Among 13 films that contain oxygen, which one has an electron affinity of 5.21 eV (within 0.10 eV)? We compute candidates singly with PBE in SIESTA 5.4.2. All structures were relaxed with r2SCAN before these calculations.

Earlier calculations give the band gap of each candidate, as the following table lists.

```
candidate          crystal structure    film  band gap (eV)
MgZn3Cd2O6(10-10)               P31m  15.3 Å           1.09
ZrHfO4(001)                  P-42_1m  19.3 Å           3.43
Ba2TaBiO6(010)                  C2/m  12.2 Å           2.73
LaTaSiGeO8(100)                I-4m2   3.5 Å           1.81
BaZrO3(100)                   I4/mcm  11.9 Å           3.50
MgSb2O6(100)                P4_2/mnm   9.5 Å           1.73
LaY3O6(11-20)                   P3m1   7.4 Å           3.21
AlGaO3(010)                       Cc  11.2 Å           3.10
HfSiO4(010)                     Cmmm  13.1 Å           1.60
MgO(110)                 zinc blende   6.5 Å           2.94
Ca2PbO4(010)                    Pbam   9.7 Å           1.70
ScAlO3(11-20)                    R3c  10.1 Å           3.87
HfSnO4(010)                   P2_1/c   4.8 Å           2.40
```

For films that contain oxygen, earlier results link a larger band gap mostly to a smaller electron affinity. We pick candidates with this in mind.

The first candidate is ZrHfO4(001), and its electron affinity comes out as 1.79 eV. Since the value is too low, we choose HfSiO4(010), with a smaller band gap of 1.60 eV, and obtain 5.51 eV. A linear estimate from the last two results suggests a band gap of roughly 1.75 eV. The closest remaining candidate is MgSb2O6(100) (1.73 eV), which yields 6.30 eV. The result for MgSb2O6(100) moves away from the target, against the rule of thumb, so the band gap is not all that counts. The search continues. We need a larger band gap and take HfSnO4(010), with 2.40 eV. It returns 5.17 eV. That matches the target 5.21 eV within the tolerance, and the search stops at this crystal after four runs.